I looked for the share of Si replaced by W that brings the density of SiO2 (rutile) to 9.56 g/cm³, within 0.30 g/cm³, using r2SCAN in VASP 6.6.1. Keep in mind that runs are only possible at 0, 25, 50, 75 and 100 %, so the answer has to be one of those settings.

Starting at 100 %, the result is 10.77 g/cm³.

That first value was too high, and because it came from the setting at the edge of the range, there's just one direction left to try. 75 % came next and gave 9.59 g/cm³.

That's within the tolerance, so the search is done.